For Si2GeSnO8 (Pm), the task is to find the biaxial strain in the (001) plane at which the minimum direct gap equals 4.044 eV to within 0.020 eV. The runs below are HSE06@PBE calculations done in GPAW. The crystal structures were relaxed beforehand with PBEsol, a different method from the one used for these calculations. The set of allowed settings is limited to -1.5, -0.75, 0, +0.75 and +1.5 %.

At 0 %, the first run gives a value of 4.234 eV. We are above the target, but one run cannot tell us the direction. A second run at -1.5 % gives 4.441 eV. If we draw a straight line through the last two results, it meets the target at roughly +1.38 %. We use the closest setting, +1.5 %, and obtain 4.044 eV. That is close enough to 4.044 eV, and no further runs are needed.